Using PBE in VASP, we calculate the effective electron mass of 14 crystals that contain potassium one by one until a value of 0.60 mₑ, within 0.03 mₑ, is found. The band gap of each candidate is known from earlier calculations and is listed below.

```json
[
  {"candidate": "KNaMg2As2", "structure": "P4mm", "band gap (eV)": 0.896},
  {"candidate": "K4ZnP2", "structure": "R-3m", "band gap (eV)": 0.947},
  {"candidate": "K5CuS3", "structure": "P-62m", "band gap (eV)": 0.553},
  {"candidate": "K4BeP2", "structure": "R-3m", "band gap (eV)": 1.129},
  {"candidate": "K8SeO3", "structure": "Pm-3m", "band gap (eV)": 1.401},
  {"candidate": "K2AgBi", "structure": "Cmcm", "band gap (eV)": 0.697},
  {"candidate": "KTlI2", "structure": "P-3m1", "band gap (eV)": 2.972},
  {"candidate": "KLaTaBiO6", "structure": "P4mm", "band gap (eV)": 1.698},
  {"candidate": "KHf2BiO6", "structure": "C2/m", "band gap (eV)": 3.058},
  {"candidate": "K2Ca2BiAs", "structure": "P4mm", "band gap (eV)": 0.942},
  {"candidate": "K2La2Sn3O10", "structure": "I4/mmm", "band gap (eV)": 1.526},
  {"candidate": "KLa2TaO6", "structure": "P4mm", "band gap (eV)": 2.069},
  {"candidate": "KYS2", "structure": "R-3m", "band gap (eV)": 2.356},
  {"candidate": "K3BiSbCl9", "structure": "P3m1", "band gap (eV)": 2.684}
]
```

For crystals that contain potassium, earlier results indicate that the effective electron mass is mostly larger where the band gap is larger. This trend guides the search.

We start with K5CuS3, which gives 0.29 mₑ.

This is below the target, so a crystal with a larger band gap is next: K8SeO3, with 1.401 eV. It gives 0.37 mₑ.

Since the result falls short of the target, the next candidate has a larger band gap. This is KLa2TaO6 (2.069 eV), which gives 0.46 mₑ.

To raise the result, we select KYS2, with a larger band gap of 2.356 eV. Its value is 0.59 mₑ.

This matches the target of 0.60 mₑ, so the search ends with this crystal.